HfNb3O8 (Pmmm): solving for the share of Nb replaced by W that yields a given mean nearest-neighbour distance

The question here is at which share of Nb replaced by W the mean nearest-neighbour distance of HfNb3O8 (Pmmm) reaches 2.03 Å, within 0.01 Å. We answer it with PBEsol calculations in VASP 6.6.1. You can choose from 0, 33.3, 66.7 and 100 %. Other settings cannot be run.

We start at 33.3 % and get 2.01 Å. Too low so far. A second run at 66.7 % will show which direction to take, and it gives 2.00 Å. The step took us in the wrong direction, so the next run is at 0 %, on the opposite side. The result is 2.03 Å. The result of 2.03 Å at 0 % is within tolerance, and the search ends here after three runs.